The task is to find the biaxial strain in the (001) plane at which SrLi3AlTe4 (P-43m) has a mean nearest-neighbour distance of 2.789 Å, to within 0.002 Å. The calculations use PBE in GPAW 26.7.0. Only the settings -2, -1, 0, +1 and +2 % are available for runs.

At +2 %, the first calculation yields 2.809 Å.

It is known that stretching a crystal usually moves its atoms apart. The value so far is too high, so the next run uses +1 %, with a result of 2.799 Å.

The last two runs define a line that meets the target near 0.0 %. Running at 0 %, the nearest setting, gives 2.789 Å.

The deviation from the target of 2.789 Å is within the tolerance, so no further runs are needed.